Determination of the share of N replaced by C required for a given maximum gap near the Fermi level of Al5GaN6 (Cm)

For Al5GaN6 (Cm), the share of N replaced by C is sought at which the maximum gap near the Fermi level equals 2.29 eV within a tolerance of 0.06 eV. The calculations use PBEsol in GPAW. Before these calculations, the structures were relaxed with PBE. At settings other than 0, 5.56, 8.33 and 16.67 %, no runs could be done.

The first run, at 5.56 %, gives 2.85 eV.

As the value is too high and its dependence on the setting is not yet known, a second calculation is performed at 16.67 %. It yields 2.32 eV.

The deviation from the target is now within the tolerance, and the search is concluded.